# Selecting among crystals that contain carbon by their band gaps

Which of 11 crystals that contain carbon reaches a band gap of 2.05 eV within 0.10 eV? I address this with HSEsol calculations in the unnamed plane-wave code, one candidate after another. The structures used here had been relaxed beforehand with PBEsol, a different method. The mean atomic mass is already known for every candidate and is listed below.

| candidate | structure | mean atomic mass (u) |
|---|---|---|
| Ge2CO6 | C2 | 28.14 |
| CaSbCN | R3m | 46.96 |
| Zr4Bi4C | I4/mmm | 134.76 |
| ZrSiC2 | P6_3mc | 35.83 |
| VIn2CS | P-6m2 | 64.93 |
| CaAsCN | R3m | 35.25 |
| Sn2CO6 | C2 | 38.38 |
| VTl2CS | P-6m2 | 100.75 |
| CaPCN | R3m | 24.27 |
| TiTaWC3 | Imm2 | 74.78 |
| TiMo3C2N2 | P3m1 | 48.47 |

For crystals that contain carbon, earlier results indicate that the band gap is mostly smaller where the mean atomic mass is higher. This guides my choice.

I start with CaSbCN, whose band gap comes out as 0.75 eV. The value lies below the target, so I select Ge2CO6, with a lower mean atomic mass of 28.14 u. I find 5.63 eV. From a linear estimate based on the last two results, I expect the target near a mean atomic mass of 41.95 u. The nearest remaining candidate is Sn2CO6, at 38.38 u, which yields 3.05 eV. For a target of 2.05 eV, the results so far narrow the expected mean atomic mass to the interval from 38.38 u to 46.96 u. None of the untried candidates lies within this interval, and the search therefore ends without a hit. The best result, obtained for Sn2CO6, was 3.05 eV.